Which of 11 crystals that contain zirconium has a formation energy of −2.8909 eV/atom, within 0.0900 eV/atom? The formation energy is calculated with WC in SIESTA 5.4.2, one candidate at a time. For each candidate, the mean atomic mass is known in advance:

```json
[
  {"candidate": "ZrHgN2 (R-3m)", "mean atomic mass (u)": 79.96},
  {"candidate": "Zr2HfTiS8 (C222)", "mean atomic mass (u)": 55.44},
  {"candidate": "MgScZr6Si8 (C2)", "mean atomic mass (u)": 52.58},
  {"candidate": "ZrSnPb2O6 (Pmm2)", "mean atomic mass (u)": 72.03},
  {"candidate": "ZrTi2SnO8 (Imm2)", "mean atomic mass (u)": 36.14},
  {"candidate": "BaZrB2O6 (R-3)", "mean atomic mass (u)": 34.62},
  {"candidate": "Zr2Nb2RuN5 (R3m)", "mean atomic mass (u)": 53.94},
  {"candidate": "Mg2ZrO4 (spinel)", "mean atomic mass (u)": 29.12},
  {"candidate": "ZrHfCo4Si3Ge (Amm2)", "mean atomic mass (u)": 66.23},
  {"candidate": "ZrGeO4 (P-4m2)", "mean atomic mass (u)": 37.98},
  {"candidate": "ZrHfTi2Si4 (Pmmm)", "mean atomic mass (u)": 59.72}
]
```

Earlier results for crystals that contain zirconium show that those with a higher mean atomic mass mostly have a higher formation energy. This trend guided the choice of candidates. The first candidate is ZrHfTi2Si4, with a formation energy of −0.5621 eV/atom. Too high, so the search moves to a lower mean atomic mass. Mg2ZrO4, with 29.12 u, gives −3.1061 eV/atom. A linear estimate from the last two results gives a mean atomic mass of about 31.71 u. Of the remaining candidates, BaZrB2O6 (34.62 u) is closest. It yields −3.0513 eV/atom. A straight line through the last two points suggests a mean atomic mass of about 50.72 u, so MgScZr6Si8, with 52.58 u, is next. It gives −0.8542 eV/atom. The last two results, joined by a straight line, point to a mean atomic mass of about 35.93 u. ZrTi2SnO8, at 36.14 u, is the closest left and gives −2.8664 eV/atom. This crystal satisfies the target, and no further candidates are needed.